We sought the share of P replaced by Se at which the lattice parameter a of AlB3P4 (P-4m2) reaches 3.349 Å, within 0.002 Å, using PBEsol calculations in GPAW. Runs are available at 0, 6.25, 12.5 and 25 % and at no other settings.

The first run, at 12.5 %, gives 3.353 Å. The value exceeds the target. To establish the direction of change, we ran a second calculation at 0 %, which yields 3.324 Å. The results at 0 % and 12.5 % enclose the target. A run at the intermediate setting 6.25 % gives 3.343 Å. No available setting meets the tolerance. The target, 3.349 Å, lies between the results for the neighbouring settings 6.25 % and 12.5 %, of which 12.5 % comes closer, at 3.353 Å. Interpolating linearly between them places the target at approximately 10.0 %.